This page tracks a search: what pressure brings the density of Si5Sn2C (Cmm2) to 4.179 g/cm³, to within 0.009 g/cm³? The calculations use PBEsol in GPAW. The workflow accepts only 0, 1, 2, 3 and 4 GPa as settings, so the answer has to come from this list.

We start at 0 GPa and get 4.002 g/cm³. The current value is too low. Physics tells us that pressure raises the density. On that basis we pick 1 GPa next and get 4.047 g/cm³. The linear estimate from the last two runs points to about 3.9 GPa, so we run the nearest setting, 4 GPa, and get 4.176 g/cm³. That is close enough to the target of 4.179 g/cm³, and the search ends.